The search covers 8 crystals of space group Pm, with a target band gap of 0.333 eV and a tolerance of 0.030 eV. Calculations are made with r2SCAN+D3(BJ) in the unnamed plane-wave code, one candidate at a time. All structures had been relaxed with PBE+D3(BJ) before the values were calculated. Each candidate is listed below together with its known mean atomic mass.

```
candidate    mean atomic mass (u)
ZrHfSn2S8                    63.6
TaPtTe2Se2                  131.5
BiSb3Te3Se3                 119.4
VPtTe2Se2                   109.9
Hf2Se3S3                     86.3
WMoSe2S2                     83.6
NbPtTe2Se2                  116.9
TiPtTe2Se2                  109.3
```

Among crystals of space group Pm, a higher mean atomic mass has mostly been found together with a smaller band gap in earlier calculations, and the search is guided accordingly. A band gap of 1.138 eV is obtained for ZrHfSn2S8, the first candidate. The result is too high. TiPtTe2Se2, whose mean atomic mass is higher at 109.3 u, follows and gives 0.000 eV. Too low. A lower mean atomic mass is chosen next, that of Hf2Se3S3 (86.3 u), which yields 0.318 eV. With three runs made in total, this crystal is identified as the one sought.